The aim is to find, among 8 crystals that contain strontium, one with a median optical transition energy of 9.61 eV to within 0.20 eV. Candidates are calculated one after another using r2SCAN in VASP 6.6.1. Earlier calculations give the band gap of each candidate, as listed below.

| candidate | structure | band gap (eV) |
|---|---|---|
| Sr2SiGeO6 | Pmma | 1.696 |
| BaSrP2O6 | Cm | 0.855 |
| Sr2ZrSnO6 | P4/mmm | 3.379 |
| BaSrSb2O6 | Cm | 1.112 |
| SrTiO3 | cubic perovskite | 2.263 |
| BaSrAs2O6 | Cm | 1.618 |
| Sr2SiGeO6 | P4/mmm | 1.877 |
| SrSiO3 | cubic perovskite | 3.675 |

For crystals that contain strontium, earlier results indicate that the median optical transition energy is mostly higher where the band gap is larger. This trend guides the choice.

Calculation begins with BaSrAs2O6, which gives 7.99 eV. Because the last result is too low, Sr2SiGeO6 (P4/mmm) is chosen next for its larger band gap, 1.877 eV. It yields 11.33 eV. The last two results, on a straight line, point to a band gap near 1.744 eV. Among the candidates not yet calculated, Sr2SiGeO6 (Pmma) (1.696 eV) lies nearest and gives 11.31 eV. The search ended without a match. Based on the results gathered and the rule that guided the search, the wanted crystal was expected to have a band gap between 1.618 eV and 1.696 eV, yet none of the untried candidates fell within that range. The closest result was that of BaSrAs2O6, at 7.99 eV.